### Adjusting strain along [110] under uniaxial stress to reach a chosen volume per atom in LaIn3 (Cu3Au type)

Question: at which strain along [110] under uniaxial stress does the volume per atom of LaIn3 (Cu3Au type) reach 26.421 Å³, within 0.030 Å³? Calculations with PBEsol in the unnamed code are used to find out. Calculations are limited to 0, +1.5, +3 and +4.5 %.

First run at 0 %: 26.049 Å³. Stretching a crystal usually gives it more volume. With the value too low, that points to +1.5 % as the next setting. Result: 26.248 Å³. A straight line through the last two runs reaches the target at about +2.8 %. The nearest available setting is +3 %, which gives 26.429 Å³. That is within the tolerance of the target, so the search stops here.